**Finding the biaxial strain in the (10-10) plane that gives Si7Ge5 (P3m1) a set mean nearest-neighbour distance**

Goal: a mean nearest-neighbour distance of 2.432 Å ± 0.001 Å for Si7Ge5 (P3m1), by varying the biaxial strain in the (10-10) plane. Calculations: GFN1-xTB, tblite. Runs can be made at -1.5, -1, -0.5 and 0 % only.

The first run, at -1 %, gives 2.438 Å. Stretching a crystal usually moves its atoms apart. With the value too high, the search moves to -1.5 %, which gives 2.432 Å. The result is close enough to 2.432 Å, so the search is complete after two runs.